# Worked solution: a target elastic constant C44 among crystals that contain nitrogen

Question: which of these 14 crystals that contain nitrogen reaches an elastic constant C44 of 128.9 GPa, within 6.0 GPa? I answer it by calculating candidates one by one with PET-OMAD-S in UPET 0.3.1.

The table below shows the formation energy for every candidate, taken from earlier calculations.

| candidate | structure | formation energy (eV/atom) |
|---|---|---|
| Pt2BrN | P-4m2 | 0.44 |
| Zr2MoN3 | P-3m1 | -1.41 |
| Ga4InAs2N3 | R3m | -0.13 |
| Hf5C2N3 | R-3m | -1.64 |
| Ti2MoCN2 | I4/mmm | -1.23 |
| Hf4Ta2CN5 | P-3m1 | -1.54 |
| HfNb3N4 | P-6m2 | -1.47 |
| CuPN2 | I-42d | -0.29 |
| V6PN2 | P312 | -0.81 |
| Hf5GeN8 | F-43m | -1.48 |
| ZrMoCN | R3m | -0.85 |
| Si3N4 | P6_3/m | -1.25 |
| TiTaN2 | P-6m2 | -1.54 |
| TiNb2N3 | P-6m2 | -1.46 |

In earlier results for crystals that contain nitrogen, the elastic constant C44 is mostly lower when the formation energy is higher. This tells me which candidate to try.

My first choice is Hf5GeN8, which gives 106.7 GPa. Too low. I move to a lower formation energy and choose Hf5C2N3 (-1.64 eV/atom), which gives 192.9 GPa. The value is too high, so the next candidate is Hf4Ta2CN5, with a higher formation energy of -1.54 eV/atom. It yields 127.1 GPa. With this I have found the crystal for the target of 128.9 GPa after three runs.